At which biaxial strain in the (010) plane does the strain normal to the plane of ZnCd3Se4 (Cm) come to −0.68 %, within 0.10 %? Runs with Stillinger-Weber in LAMMPS 22 Jul 2025 were made to find out. Only the settings -2, -1, +1 and +2 % were available for the runs.

The first run, at −2 %, gave 1.40 %. With the value so far too high, the search moved to the side indicated by the physics, because a crystal that is stretched in a plane usually gets thinner across it. The run at −1 % gave 0.69 %.

From the last two runs, a linear estimate pointed to about +0.9 %. At +1 %, the nearest setting available, the result was −0.66 %. This was within the tolerance, and the search ended after three runs.